# Which of the crystals that contain strontium meets a target formation energy?

This study searches 10 crystals that contain strontium for a formation energy of −0.567 eV/atom within 0.100 eV/atom. Each candidate is evaluated in turn with PBE as implemented in VASP. The candidates and their known values of the mean atomic mass are given in the following table.

| candidate | structure | mean atomic mass (u) |
|---|---|---|
| SrZrGa4Pd4 | P4mm | 88.3 |
| Sr2MnRePb4 | I-4m2 | 155.6 |
| Sr2NbVO6 | P4/mmm | 41.5 |
| Sr2Cr2In | C2/c | 78.8 |
| K2Sr2Si2O7 | P-3 | 32.4 |
| Sr2Co2Ge | Fdd2 | 73.1 |
| SrSc2HfO6 | R32 | 45.2 |
| Sr2MnAs2 | Cmcm | 76.0 |
| Na5Sr2As3 | I4/mmm | 51.5 |
| Sr2TiSnO6 | P4/m | 43.8 |

Earlier results for crystals that contain strontium indicate that those with a higher mean atomic mass mostly also have a higher formation energy, and this trend guides the choice of candidates.

The initial calculation, for Sr2Co2Ge, returns a formation energy of −0.009 eV/atom. Since the result lies above the target, the next candidate should have a lower mean atomic mass. The choice is Na5Sr2As3 (51.5 u), giving −0.592 eV/atom. The result agrees with −0.567 eV/atom within the tolerance, so this crystal is the one sought.